Which of 15 crystals that contain bismuth has a minimum direct gap of 0.994 eV, within 0.200 eV? The minimum direct gap is calculated with HSE06@PBE in GPAW 26.7.0, one candidate at a time. Geometries come from an earlier relaxation with PBE.

The table below lists the mean atomic mass of each candidate, which is already known.

| candidate | structure | mean atomic mass (u) |
|---|---|---|
| LuAlBi2O6 | R3 | 71.59 |
| Li2Pt4BiAsO8 | P4mm | 75.38 |
| Pb2Bi2O5 | P2_1/c | 101.37 |
| Na3Li3Bi2 | P3m1 | 63.47 |
| LaAl2BiO6 | P-3m1 | 49.78 |
| KYTaBiO6 | P4mm | 61.39 |
| Cs4NbBiCl12 | R-3m | 69.94 |
| Sr6BiAsN2 | Fm-3m | 83.76 |
| Ba2TaBiSe6 | Fm-3m | 113.84 |
| YGa2BiO6 | R3 | 53.33 |
| NaZr2BiO6 | P4mm | 51.04 |
| GaBiO3 | R-3c | 65.34 |
| Ge2Bi2Te4S | Cm | 122.85 |
| Ba2ZnBiAs | Ima2 | 124.79 |
| Sr4Bi2O | I4/mmm | 112.06 |

For crystals that contain bismuth, a higher mean atomic mass has mostly gone with a smaller minimum direct gap in earlier results. The choice is guided by that. First up: YGa2BiO6, with a minimum direct gap of 4.420 eV. Above target, so the search moves to a higher mean atomic mass: Ba2TaBiSe6 at 113.84 u gives 1.562 eV. That is too high, so a crystal with a higher mean atomic mass is next: Ba2ZnBiAs, whose mean atomic mass is 124.79 u. It gives 0.883 eV. Target reached: Ba2ZnBiAs gives 0.883 eV, close enough to 0.994 eV, after three runs in all.